### Searching films that contain cobalt for a target maximum atomic spin moment

I look among 11 films that contain cobalt for one with a maximum atomic spin moment of 2.3 μB within 0.1 μB, calculating each candidate in turn with LDA in Quantum ESPRESSO. I used structures that had been relaxed beforehand with PBEsol. The table gives the density of states near the Fermi level of each candidate, taken from earlier calculations.

| candidate | crystal structure | film | DOS within 0.2 eV of the Fermi level (states/eV per atom) |
|---|---|---|---|
| Ti2Co(101) | I4/mmm | 11.3 Å | 1.1 |
| FeCo(110) | CsCl type | 9.9 Å | 0.7 |
| FeCoNi(0001) | – | 12 Å, Fe at the surface | 1.4 |
| Co3Ir2(0001) | – | 10 Å, Ir at the surface | 1.1 |
| AlCo(11-20) | R-3m | 9.4 Å | 1.1 |
| CdCoIrSi(110) | P4mm | 8.0 Å | 0.8 |
| Co2Ni(0001) | CdI2 type | 12.0 Å | 1.2 |
| AlCo2Ni(100) | I4/mmm | 7.0 Å | 1.3 |
| AlCo2Pt(100) | I4/mmm | 9.1 Å | 1.2 |
| Al2CoCu(110) | P4/mmm | 10.1 Å | 0.6 |
| CaCo2As2(101) | – | 7 Å, As at the surface | 0.6 |

For films that contain cobalt, a higher density of states near the Fermi level has mostly gone with a larger maximum atomic spin moment in earlier results, and this guided my choice. For Co3Ir2(0001), the first candidate, I get 1.7 μB. Too low, so next comes AlCo2Ni(100) with a higher density of states near the Fermi level of 1.3 states/eV per atom, giving 1.4 μB. The result for AlCo2Ni(100) moved away from the target, against the rule of thumb, so the density of states near the Fermi level is not all that counts. I continue the search. To bring the value up, I pick FeCoNi(0001), with a higher density of states near the Fermi level (1.4 states/eV per atom), and get 2.3 μB. This is the crystal I was looking for.